**Screening crystals that contain lead for a target longitudinal speed of sound**

Among 12 crystals that contain lead, one with a longitudinal speed of sound of 3.814 km/s (tolerance 0.080 km/s) is sought. Candidates are calculated one after the other with SevenNet-0 in SevenNet.

Earlier calculations provide the mean nearest-neighbour distance for every candidate, as summarised below.

| candidate | structure | mean nearest-neighbour distance (Å) |
|---|---|---|
| Pb7Se3S4 | R-3m | 3.0385 |
| SnPb4Se3S2 | R-3m | 3.0292 |
| AlAu2PbO4 | P-6m2 | 2.0777 |
| Cs4Sn3PbF12 | Im-3m | 2.6012 |
| Zr3Cu4Pb2 | P-62m | 2.6138 |
| Si3Sn6Pb | Cm | 2.6154 |
| Ti3Pb2S2 | R-3m | 2.5926 |
| Ba2TiPbO6 | Fm-3m | 2.2083 |
| SnPb2O6 | C2/m | 2.1241 |
| SrRu2PbO6 | P4/mmm | 2.1570 |
| Sr6SnPbO2 | Fm-3m | 2.8164 |
| Nb2PbS | Imm2 | 2.5715 |

Earlier results for crystals that contain lead show that those with a larger mean nearest-neighbour distance mostly have a lower longitudinal speed of sound. This guides the choice of the next candidate. A first calculation, for Nb2PbS, yields 4.349 km/s. To bring the value down, we go to a larger mean nearest-neighbour distance. The candidate Sr6SnPbO2, at 2.8164 Å, gives 3.670 km/s. Since the value is too low, the next candidate is Si3Sn6Pb, with a smaller mean nearest-neighbour distance of 2.6154 Å. Its result is 3.495 km/s. This does not follow the rule of thumb: Si3Sn6Pb takes the result away from the target. Other factors besides the mean nearest-neighbour distance play a part, and the search goes on. Since the value is too low, the next candidate is Ti3Pb2S2, with a smaller mean nearest-neighbour distance of 2.5926 Å. Its result is 3.859 km/s. This crystal is the one sought, and the search ends with four runs in total.